The question for SiGe (zinc blende) is at which thickness of a hydrogen-capped film with (110) faces its ionisation energy reaches 4.69 eV, within 0.03 eV. We answer it with r2SCAN calculations in VASP 6.6.1. Keep in mind that the calculations can only be done at 3.9, 5.9, 7.8 and 9.8 Å.

Our first run is at 5.9 Å. It comes out at 4.84 eV.

That is too high, and one run does not show which way to move, so the second run goes at 3.9 Å. It gives 5.14 eV.

Wrong direction. We turn around and run 7.8 Å, which gives 4.70 eV.

Good enough: it is inside the tolerance band around 4.69 eV, so no further runs are needed.